## Setting the lattice parameter a of Co2Sn3Pb (Fmm2) by adjusting the pressure

The aim is to find the pressure giving Co2Sn3Pb (Fmm2) a lattice parameter a of 5.43 Å, accurate to 0.01 Å. Each run is a PET-OMat-S calculation in UPET 0.3.1. The set of possible runs is fixed: 0, 2, 4, 6 and 8 GPa.

At 0 GPa, the first value obtained is 5.51 Å. As pressure usually shortens the lattice parameters, and the result so far is too high, 2 GPa is tried next. It yields 5.47 Å. On a straight line through the two most recent points, the target would be met at about 4.0 GPa. The closest available setting, 4 GPa, gives 5.44 Å. That is close enough to the target of 5.43 Å, and the search stops after three runs.